**Setting the band gap of ZnTe (zinc blende) through the choice of pressure**

The aim is the pressure that brings the band gap of ZnTe (zinc blende) to 2.32 eV, within 0.01 eV. Calculations with GLLB-SC in GPAW answer this. All crystal structures were relaxed beforehand with PBEsol. The accessible settings are limited to 0, 0.5, 1, 1.5 and 2 GPa.

At 0 GPa, the first run yields 2.09 eV.

The value from the first run, made at an extreme setting, is below the target. The search therefore moves to the settings on one side, starting with 0.5 GPa, which gives 2.15 eV.

A straight line through the last two runs reaches the target at about 1.92 GPa. The nearest available setting, 2 GPa, gives 2.32 eV.

This is within tolerance of the target, and the search ends.